### Determination of the isotropic strain at which CdSe (zinc blende) attains a prescribed pressure

This problem asks for the isotropic strain that brings the pressure of CdSe (zinc blende) to 0.67 GPa, within 0.20 GPa. Each run is a PBE calculation in the unnamed plane-wave code. Only the settings -0.5, +1.5, +2, +2.5 and +3 % are available for the runs.

The first run, at +2 %, gives -2.32 GPa. The current value is too low. It is known that compressing the lattice raises the pressure, so the search continues with +1.5 %, which yields -1.81 GPa.

A linear estimate from the last two results places the target at about -0.93 %. The closest setting available, -0.5 %, gives 0.69 GPa. This result is acceptable within the tolerance, which ends the search.